### Determination of the pressure at which H2C4SN (P2_1/c) attains a target effective hole mass

It was to be determined at which pressure the effective hole mass of H2C4SN (P2_1/c) comes to 1.740 mₑ within 0.040 mₑ. Calculations were performed with the unnamed plane-wave code at the rVV10 level. No runs can be carried out except at 0, 1.5, 3, 4.5 and 6 GPa.

The first run, at 0 GPa, gave 2.482 mₑ. A value above the target was obtained in the first run, which used a setting at one end of the range. The search is therefore continued on the one remaining side, with 1.5 GPa. The result is 2.197 mₑ. Drawing a straight line through the last two points yields about 3.9 GPa for the target. The next run was therefore performed at 4.5 GPa, giving 1.842 mₑ. The last two results, joined by a straight line, place the target at about 5.4 GPa. At 6 GPa, the nearest setting available, 1.727 mₑ was obtained. The target of 1.740 mₑ is thus met within the tolerance, and the search is ended after four runs.